The question here is which of 14 cadmium-doped crystals has a change in volume per atom of 0.533 %, within 0.100 %, with the change in volume per atom calculated for one candidate at a time at the r2SCAN level in the unnamed plane-wave code. As a starting point, the distance to the site's neighbours of every candidate is available from earlier calculations, and these values are given in the following table.

```
candidate    crystal structure                      defect  mean distance to neighbours (Å)
Al6Sb3AsP2                Pmm2  Cd-doped, cell of 48 atoms                           2.7496
Si2N2O                  Cmc2_1  Cd-doped, cell of 40 atoms                           2.1180
SiC                     P6_3mc  Cd-doped, cell of 48 atoms                           2.1629
Y3SnC                    Pm-3m  Cd-doped, cell of 40 atoms                           3.4452
Sc2InN3                  P-3m1  Cd-doped, cell of 48 atoms                           2.3824
NaAu2              cubic Laves  Cd-doped, cell of 24 atoms                           3.2789
GaIn3SbP3                  R3m  Cd-doped, cell of 32 atoms                           2.6260
Li2O                      Pnma  Cd-doped, cell of 48 atoms                           2.3468
NaIn2TlC2                P-6m2  Cd-doped, cell of 24 atoms                           3.6349
Ga4In2Sb3P3               Pmm2  Cd-doped, cell of 24 atoms                           2.7056
CuAgHgSiSe4                I-4  Cd-doped, cell of 32 atoms                           2.6948
TiAlCu2                Heusler  Cd-doped, cell of 32 atoms                           2.6694
BaCu2O2               I4_1/amd  Cd-doped, cell of 30 atoms                           2.2626
MgZnSiGeO6                  R3  Cd-doped, cell of 40 atoms                           2.2352
```

For cadmium-doped crystals, earlier results show that the distance to the site's neighbours and the change in volume per atom mostly move in opposite directions, with a larger distance to the site's neighbours usually coinciding with a smaller change in volume per atom, and the search made use of this.

The first calculation, for Cd-doped Y3SnC, returns 0.246 %. As the result falls short of the target, the search turns to a crystal with a smaller distance to the site's neighbours, namely Cd-doped Al6Sb3AsP2 (2.7496 Å), and obtains 0.529 %. The crystal thus satisfies the requirement, and the search concluded after two runs.